It is to be determined at which biaxial strain in the (0001) plane the mean nearest-neighbour distance of HfMoTeS3 (P3m1) reaches 2.532 Å, within 0.001 Å. This is answered by calculations with rev-vdW-DF2 in VASP. No setting other than -1, 0, +1 and +2 % can be used in a run.

A first calculation at 0 % yields 2.540 Å.

The next setting is -1 %, since the value so far is too high and stretching a crystal usually moves its atoms apart. The run with -1 % returns 2.532 Å. The target is thereby met within the tolerance, so no further runs are made.